### Screening crystals of space group I-4 for a target band gap

Here the candidates are 13 crystals of space group I-4, and the target is a band gap of 3.34 eV within 0.20 eV. We compute it with LDA in GPAW for one crystal at a time. We did not relax the structures again, since they had already been relaxed with PBE. The following table gives the known mean atomic mass of each candidate.

| candidate | mean atomic mass (u) |
|---|---|
| AlIn4Sb5 | 109.5 |
| SnSiO4 | 35.1 |
| AlIn4P5 | 64.1 |
| HfSi4GeN8 | 34.0 |
| SrCaZrHfO6 | 49.3 |
| ZrHfSiGeO8 | 41.5 |
| Ga2HgTe4 | 121.5 |
| LiPbBO4 | 41.3 |
| K2CdSiSe4 | 66.8 |
| Hf5GeN8 | 76.9 |
| AlGaCu2Se4 | 67.5 |
| SiCO4 | 17.3 |
| AlIn4As5 | 86.1 |

What we know from crystals of space group I-4 is that a higher mean atomic mass tends to come with a smaller band gap. The choice of candidates follows from this.

Our first candidate, SiCO4, gives 6.72 eV. The value exceeds the target, so AlGaCu2Se4, with a higher mean atomic mass of 67.5 u, comes next and gives 0.27 eV. Drawing a straight line through the last two results, we expect the target at a mean atomic mass of roughly 43.6 u. We take ZrHfSiGeO8 (41.5 u) and obtain 3.94 eV. The linear estimate through the last two points is a mean atomic mass of about 45.8 u. We calculate SrCaZrHfO6, whose mean atomic mass of 49.3 u is closest, and get 3.83 eV. The value exceeds the target. Next is AlIn4P5, with a higher mean atomic mass, namely 64.1 u. The calculation gives 0.71 eV. After five runs, we can close the search without a hit. The results and the guiding rule place the wanted mean atomic mass between 49.3 u and 64.1 u, and no remaining candidate lies there. The nearest value we found belongs to SrCaZrHfO6, with 3.83 eV.